We seek the pressure at which CoRh (R-3m) has a net spin moment per atom of 1.040 μB, within 0.009 μB. The calculations use PBEsol in FLEUR. Only the following settings can be computed: 0, 4, 8 and 12 GPa.

The first run is at 0 GPa. It gives 1.064 μB.

An extreme setting was tried first. The value there is too high. Only one direction is left open. Setting 4 GPa is run next. It yields 1.018 μB.

Setting 0 GPa and setting 4 GPa sit next to each other. Their results enclose 1.040 μB. Neither is within the tolerance. We report 4 GPa, which gives 1.018 μB. The target would be reached at about 2.1 GPa by linear interpolation.